## Determination of the pressure at which PtRu9 (P-6m2) attains a specified lattice parameter a

Which pressure gives PtRu9 (P-6m2) a lattice parameter a of 2.707 Å, to a tolerance of 0.001 Å? Runs with r2SCAN in the unnamed plane-wave code settle the question. The available runs are limited to the settings 0, 1.5, 3 and 4.5 GPa.

A first run at 0 GPa gives 2.711 Å. The value so far is too high. Since pressure usually shortens the lattice parameters, the next setting is 1.5 GPa, which gives 2.707 Å. The result meets the target within the tolerance, and the search stops here, after two runs.